At which pressure does AlIn4Sb5 (Imm2) reach a density of 5.439 g/cm³, within 0.010 g/cm³? We settle this with PET-OMAD-S calculations done in UPET. The setup allows runs at 0, 0.5, 1, 1.5 and 2 GPa only, and nothing in between.

Our first calculation was done at 1 GPa. It gives 5.572 g/cm³. Our current value was too high. Physics helps here: pressure raises the density. That fixes the side of the next setting, 0 GPa, and the run there gave 5.445 g/cm³. That meets the target of 5.439 g/cm³ within the tolerance, which ends the search after two runs.